**Volume per atom of Zr2SiGeO8 (I-4) as a function of strain along [110] under uniaxial stress**

The aim is to find the strain along [110] under uniaxial stress at which the volume per atom of Zr2SiGeO8 (I-4) reaches 10.45 Å³, within 0.01 Å³. This is determined from MACE-MPA-0+D3(BJ) calculations in MACE. The available settings are limited to -2.4, -1.2, 0, +1.2 and +2.4 %.

The initial run is at +2.4 %. It gives 10.49 Å³.

The last result is too high. Given that stretching a crystal usually gives it more volume, the search moves to +1.2 %. This setting yields 10.45 Å³. This run is within the tolerance. No further settings are tried.